**Search over biaxial strain in the (0001) plane for the band gap of Li2NbBiO6 (R-3)**

Looking for the biaxial strain in the (0001) plane that gives Li2NbBiO6 (R-3) a band gap of 1.20 eV (within 0.01 eV). Using PBE in VASP. Settings are limited to 0, +0.75, +1.5 and +2.25 %. Other values cannot be run.

At 0 % the value is 1.26 eV. The first run used the setting at one end of the range. Its value was too high. Only settings on one side are left, so +0.75 % is next. It gives 1.24 eV. By a straight line through the last two points, the target lies at about +2.25 %. The run at +2.25 %, the closest setting available, gives 1.17 eV. From a straight line through the last two results: about +1.61 %. Nearest setting, +1.5 %, gives 1.21 eV. The result is within the tolerance. The search is finished after four runs.